The biaxial strain in the (010) plane is varied until the in-plane stress of Co2Ge (Pnma) equals -6.9 GPa to within 0.7 GPa. Each run is a calculation with PBEsol in GPAW 26.7.0. Calculations are available only at the following settings: -2, -1, +1 and +2 %.

A first calculation is carried out at +1 %. It gives 3.1 GPa.

With the value too high, the relation that more stretching needs more tensile stress determines the side on which to continue. The run at -2 % returns -7.4 GPa.

At -2 %, the value of -7.4 GPa is sufficiently close to -6.9 GPa. In total, two runs were needed.